At which strain along [010] under uniaxial stress does the volume per atom of MnI2 (C2/m) reach 31.05 Å³, within 0.02 Å³? Calculations with LDA in CP2K 2026.2 answer this. Runs are possible only at the following settings: 0, +1.2, +2.4 and +3.6 %.

Starting at 0 % gives 30.89 Å³.

So far the result is too low, and because stretching a crystal usually gives it more volume, the search moves to +1.2 %: 31.05 Å³. This is within the tolerance. The search is complete after two runs.